**Searching among crystals that contain oxygen for a chosen elastic constant C11**

The search here runs through 11 crystals that contain oxygen, looking for an elastic constant C11 of 335 GPa within 10 GPa. Each candidate is calculated in turn with SevenNet-0, using SevenNet. Previous calculations supply the formation energy for all of the candidates, collected here.

```
candidate	structure	formation energy (eV/atom)
Li2ScInO4	I-4m2	-2.375
Li2NbAsO6	R3	-1.991
MgZnSiGeO6	R3	-2.154
BaNaHfNbO6	F-43m	-2.925
Ba3Zr2NbO9	P4/mmm	-3.111
LaCuO3	cubic perovskite	-2.022
Na2Li2I2O	I4/mmm	-1.408
Sc2Zr2O7	Fd-3m	-3.219
LaTiTeO2	P4/mmm	-1.866
Na3AuO	Pm-3m	-0.856
Ba3GeO	Pm-3m	-1.332
```

Among crystals that contain oxygen, a higher formation energy has mostly gone together with a lower elastic constant C11 in earlier results, and that pattern guides the search.

1. The search starts with Li2NbAsO6, which gives 193 GPa.
2. Below the target, then. Next in line is BaNaHfNbO6, chosen for its lower formation energy of -2.925 eV/atom, and it gives 330 GPa.

That matches the target of 335 GPa, so this crystal is the one sought.